The task is to determine the biaxial strain in the (001) plane that brings the maximum zone-centre phonon frequency without LO shift of HfTiPb2O6 (Pmm2) to 722.78 cm⁻¹ within 2.00 cm⁻¹. All runs use PET-MAD-S 1.6 in UPET. The accessible settings are limited to -1, -0.5, 0, +0.5 and +1 %.

At 0 %, the first result is 714.01 cm⁻¹. The result is below the target. A second run at +1 % is needed to see which way to go, and it gives 697.64 cm⁻¹. From a straight line through the two latest results, the target falls at roughly -0.54 %. The closest available setting is -0.5 %. It yields 722.88 cm⁻¹. This is within tolerance of the target, and the search ends.